The aim is a mean nearest-neighbour distance of 2.4202 Å for ScS (rock salt), within 0.0200 Å, by changing the share of S replaced by N. Each setting was calculated with PBEsol, using Quantum ESPRESSO 7.5. Keep in mind that we can only run the calculations at 0, 25, 50, 75 and 100 %, so the answer has to be one of those settings.

I started at 0 %, which gives 2.5717 Å. Starting at an extreme setting has a useful consequence here: the value was too high, so every remaining candidate lies on the same side. The next run used 50 % and returned 2.4164 Å. That is within the tolerance, so the search stops here.